**Screening crystals of space group I-4 that contain sulfur for a target band gap**

Among 13 crystals of space group I-4 that contain sulfur, the aim is a band gap of 0.66 eV within 0.10 eV. Candidates are calculated one after another with PBEsol in VASP 6.6.1. Earlier calculations give the following values of formation energy for the candidates.

```
candidate   formation energy (eV/atom)
CaMgW2S8                        -0.702
ScNbS4                          -1.040
ZnHgSnS4                        -0.423
ZnAu2SiS4                       -0.356
CuAgHgGeS4                      -0.283
CaMgAlAgS4                      -1.203
VZnCu2S4                        -0.584
Al2HgS4                         -0.843
ZnIn2S4                         -0.639
AlTlAg2S4                       -0.448
BeSO4                           -1.958
AlPS4                           -0.585
CsZnPS4                         -0.615
```

Earlier results for crystals of space group I-4 that contain sulfur show that those with a higher formation energy mostly have a smaller band gap. This guides the choice of candidates.

The search begins with AlPS4, which gives 2.15 eV. The next candidate, CuAgHgGeS4, has a higher formation energy (-0.283 eV/atom), as the last result was too high. It gives 0.00 eV. The last two results, joined by a straight line, point to a formation energy of about -0.376 eV/atom. Taking ZnAu2SiS4 (-0.356 eV/atom), the closest remaining, gives 0.60 eV. The target of 0.66 eV is met within the tolerance by this crystal, and no further candidates are needed.